### BaPt2S3 (P4_12_12): in-plane stress as controlled by biaxial strain in the (001) plane

Target: an in-plane stress of 1.42 GPa ± 0.10 GPa for BaPt2S3 (P4_12_12). The setting varied is biaxial strain in the (001) plane, and each run is a PBE calculation in Quantum ESPRESSO 7.5. The available settings are limited to -1.6, -0.8, +0.8 and +1.6 %.

A first calculation at +0.8 % returns 0.72 GPa. It is known that more stretching needs more tensile stress. As the value at this point was too low, +1.6 % was chosen next and returned 1.41 GPa. That lies close enough to 1.42 GPa, and the search stops after two runs.